Finding the pressure that gives TaNb4VN6 (P4/mmm) the wanted lattice parameter c

I searched for the pressure that gave TaNb4VN6 (P4/mmm) a lattice parameter c of 13.283 Å within 0.008 Å, calculating each setting with MACE-MPA-0 in MACE. Runs were possible at 0, 2.5, 5 and 10 GPa and at no other settings.

The first run, at 0 GPa, gave 13.331 Å.

Since pressure usually shortens the lattice parameters and the current value was too high, the next run went to 2.5 GPa. That run gave 13.286 Å.

That was within the tolerance of the target, so the search stopped there.